We ask at which pressure the minimum direct gap of Li5Cl2F3 (R-3m) reaches 5.680 eV, within 0.009 eV. We answer this with r2SCAN calculations in VASP. Calculations are available only at 0, 1.5, 3 and 6 GPa.

Our first run uses 0 GPa and returns 5.579 eV. The opening run, at an extreme setting, returns too low a value. This leaves settings on one side only. With 1.5 GPa, the result is 5.635 eV. A linear estimate places the target near 2.7 GPa. The closest available setting is 3 GPa. The run gives 5.683 eV. The target, 5.680 eV, is thus met within the tolerance. In total the search took three runs.